The density of TiTaWMo (Pmmn) is to reach 12.946 g/cm³ within 0.020 g/cm³. The strain along [100] under uniaxial stress needed is found by calculations with MACE-MPA-0 in MACE. The available settings are limited to -3, -1.5, 0, +1.5 and +3 %.

Starting at 0 %, the result is 12.813 g/cm³.

The value so far is too low. Since stretching a crystal usually lowers its density, the next setting is -1.5 %, which gives 12.888 g/cm³.

A straight line through the last two results points to about -2.7 %. The nearest setting, -3 %, gives 12.956 g/cm³.

That matches 12.946 g/cm³ within tolerance, and the search stops here, after three runs.